Which of 8 crystals that contain indium has a volume per atom of 24.4 Å³, within 0.4 Å³? We calculate the volume per atom one candidate at a time with r2SCAN in VASP 6.6.1. The known mean atomic mass of all candidates is listed in the following table.

| candidate | mean atomic mass (u) |
|---|---|
| MgInSiN3 (Cc) | 35 |
| LiIn2Ge (F-43m) | 77 |
| Al2Ga3In5Sb10 (Pm) | 103 |
| In3As2P (C2) | 88 |
| Ga7InAs7P (Cm) | 72 |
| MgIn2SnAs4 (P1) | 84 |
| Al2In6Sb2As5P (Imm2) | 87 |
| AlIn4Sb5 (Cm) | 110 |

Candidates are chosen using a trend seen in earlier results for crystals that contain indium. Those with a higher mean atomic mass mostly show a larger volume per atom.

The calculation for AlIn4Sb5, the first candidate, yields a volume per atom of 34.0 Å³. Too high. The next choice is LiIn2Ge, whose mean atomic mass of 77 u is lower, and its result is 22.0 Å³. Linear estimate from the last two results: a mean atomic mass of about 84 u. The nearest remaining candidate, MgIn2SnAs4 at 84 u, gives 28.0 Å³. The search ends without a match. From the results so far and the rule that guided the search, the wanted crystal should have a mean atomic mass between 77 u and 84 u, but none of the untried candidates lies in that range. The closest result was that of LiIn2Ge, at 22.0 Å³.